The pressure at which the lattice parameter c of GaInSb2 (R3m) comes to 21.235 Å, within 0.020 Å, is sought. Calculations were performed with PET-OMAD-S+D3(BJ) in UPET. No settings other than 0, 1, 2 and 4 GPa were considered in the calculations.

The search is started at 0 GPa, where 21.705 Å is obtained. The next run used 1 GPa, which gave 21.571 Å. This setting was chosen on the side indicated by physics, since pressure usually shortens the lattice parameters and the preceding value was too high. A straight line through the last two runs reaches the target at about 3.5 GPa. The nearest available setting is 4 GPa, which gives 21.247 Å. This value lies within the tolerance, so the search was concluded after three runs.